Which of 11 films that contain oxygen has an electron affinity of 6.1 eV, within 0.1 eV? To find out, we calculate the electron affinity with PBEsol in VASP 6.6.1 for one candidate after another. All crystal structures were first relaxed with r2SCAN, and the calculations were then done on those structures.

The band gap of each candidate is known from earlier calculations and is listed below.

```
candidate        crystal structure    film  band gap (eV)
HfSnO4(100)                   Cmmm  10.1 Å            1.2
Ca4P2O(100)                 I4/mmm  11.3 Å            0.2
Ag4WO4(001)                 I4/mmm   9.7 Å            1.4
InGaZnO4(11-20)                R3m   8.2 Å            1.4
LiTaO3(11-20)                  R3c   5.2 Å            3.9
SiGeO4(100)                   Cmmm   6.1 Å            3.3
Y2ScAlO6(11-20)              P-6m2   7.1 Å            3.2
PbSbAsO6(11-20)               P312   5.2 Å            3.0
MgO(110)                 rock salt  10.4 Å            2.1
HfGeO4(100)                   Cmmm  12.9 Å            1.2
BaZrO3(100)                 I4/mcm  11.9 Å            3.5
```

In earlier results for films that contain oxygen, the electron affinity was mostly smaller when the band gap was larger. The next candidate is chosen with this in mind.

For the first candidate, BaZrO3(100), the electron affinity comes out as 2.5 eV.

Too low. Moving to a smaller band gap, the search takes HfSnO4(100), at 1.2 eV, which returns 6.1 eV.

The search therefore ends with this crystal.